In this example we ask which of 10 crystals of space group R3m has a minimum optical phonon frequency of 61 cm⁻¹, within 3 cm⁻¹. The minimum optical phonon frequency is calculated for one candidate at a time, using PBEsol+D3(BJ) in SIESTA.

For each candidate, the mean nearest-neighbour distance is known from earlier calculations and is shown below.

```
candidate  mean nearest-neighbour distance (Å)
GaCuTeS                                 2.3388
Al2AsP                                  2.3849
AlBSbP                                  2.1457
Ga2AsP                                  2.3737
GaHgSbSe                                2.5358
Ga4SbAsP2                               2.3989
InBSbP                                  2.1862
ZnHgSe2                                 2.4706
GaBSbP                                  2.1349
MgGeN2                                  1.8823
```

For crystals of space group R3m, earlier results suggest a simple rule: where the mean nearest-neighbour distance is larger, the minimum optical phonon frequency is mostly lower. We let this rule guide the search.

We begin with GaCuTeS. Its minimum optical phonon frequency comes out as 39 cm⁻¹. The result falls short of the target. Following the rule of thumb, we move to a smaller mean nearest-neighbour distance and calculate InBSbP, whose mean nearest-neighbour distance is 2.1862 Å. The result is 63 cm⁻¹. Since the value lies within the tolerance, this is the crystal we set out to find. In total the search required two runs.